Screening crystals of space group P4/mmm that contain palladium for a chosen maximum atomic spin moment

Question: which of the 12 crystals of space group P4/mmm that contain palladium has a maximum atomic spin moment of 2.4 μB, within 0.1 μB? I calculate the maximum atomic spin moment with PBEsol in GPAW, one candidate at a time.

Table of mean nearest-neighbour distance for the candidates, taken from earlier calculations:

| candidate | mean nearest-neighbour distance (Å) |
|---|---|
| FeCoNi5Pd | 2.4655 |
| FeCo2Pd | 2.5596 |
| Mn2Pd5Pt | 2.7231 |
| FeNi2Pd | 2.5540 |
| MnFe6Pd | 2.4631 |
| MnFe2PdPt2 | 2.6590 |
| CoPd | 2.6178 |
| FePd6Pt | 2.6962 |
| MnFePd6 | 2.7038 |
| MnCoPd6 | 2.6937 |
| FePd | 2.6501 |
| ZnFe2Pd | 2.5617 |

Earlier results for crystals of space group P4/mmm that contain palladium show that those with a larger mean nearest-neighbour distance mostly have a larger maximum atomic spin moment. I use this to choose the next candidate.

First candidate: FeNi2Pd. Its maximum atomic spin moment comes out as 3.0 μB. Too high. I switch to a smaller mean nearest-neighbour distance, choosing MnFe6Pd at 2.4631 Å: 2.4 μB. This is the crystal I was looking for, and the search ends after two runs.